The aim was to find which of 12 crystals of space group I-4m2 has a minimum direct gap of 1.641 eV to within 0.100 eV. Candidates were calculated one after another with VASP at the PBEsol level.

Below, the formation energy known from earlier calculations is tabulated for each of the candidates.

\begin{tabular}{lr}
\hline
candidate & formation energy (eV/atom) \\
\hline
AlGa2Sb2P & -0.14 \\
Zn5SeS4 & -0.78 \\
Sc2AlN3 & -1.57 \\
BaLiGaP2 & -0.81 \\
Si5Ge & 0.01 \\
LaTaO4 & -3.20 \\
Mg4SbNCl2 & -0.86 \\
LaTaGe2O8 & -2.39 \\
LuScV2O8 & -3.01 \\
Cd3TeSe2 & -0.49 \\
MgCd2Te3 & -0.52 \\
HfSi2PbO8 & -2.56 \\
\hline
\end{tabular}

Earlier results for crystals of space group I-4m2 show that those with a higher formation energy mostly have a smaller minimum direct gap. This trend was used to guide the choice of candidates.

The search was started with LaTaGe2O8, giving 3.069 eV. A crystal with a higher formation energy was required, since the result was too high. For Zn5SeS4, with −0.78 eV/atom, the calculation yielded 1.811 eV. A straight line through the last two results put the target at a formation energy of about −0.56 eV/atom. Of the candidates left, MgCd2Te3 came nearest, at −0.52 eV/atom, and gave 1.154 eV. The search was ended without a match after three runs. From the results obtained and the rule used to guide the search, the wanted crystal would be expected to have a formation energy between −0.78 eV/atom and −0.52 eV/atom, but none of the untried candidates falls within this interval. The closest value was found for Zn5SeS4, at 1.811 eV.